The question is which of 10 films with (11-20) faces has a net spin moment per atom of 1.2 μB, within 0.1 μB. The net spin moment per atom is calculated with PBE in VASP, one candidate at a time.

The candidates and their mean nearest-neighbour distance, as known from earlier calculations, are set out below.

| candidate | crystal structure | film | mean nearest-neighbour distance (Å) |
|---|---|---|---|
| FeSb(11-20) | NiAs type | 4.0 Å | 2.540 |
| MgFeB4(11-20) | P6/mmm | 9.0 Å | 1.914 |
| FeCo(11-20) | WC type | 8.7 Å | 2.423 |
| Co2Rh(11-20) | CdI2 type | 6.5 Å | 2.424 |
| MnNiAs2(11-20) | – | 7 Å, Mn at the surface | 2.417 |
| MgNiO2(11-20) | R-3m | 6.0 Å | 2.010 |
| MnFeSe2(11-20) | P-3m1 | 7.6 Å | 2.472 |
| FePd(11-20) | WC type | 6.8 Å | 2.537 |
| CoNi2(11-20) | – | 8 Å, Co at the surface | 2.385 |
| MnCdTe2(11-20) | P-3m1 | 6.4 Å | 2.750 |

In earlier results for films with (11-20) faces, the mean nearest-neighbour distance and the net spin moment per atom mostly rise together, and this relation guided which candidate came next. The search begins with MnNiAs2(11-20), which gives 0.6 μB. As the value is below the target, MnCdTe2(11-20) is chosen next for its larger mean nearest-neighbour distance of 2.750 Å, and it gives 1.2 μB. This crystal is therefore the one that was sought, and the search ended there.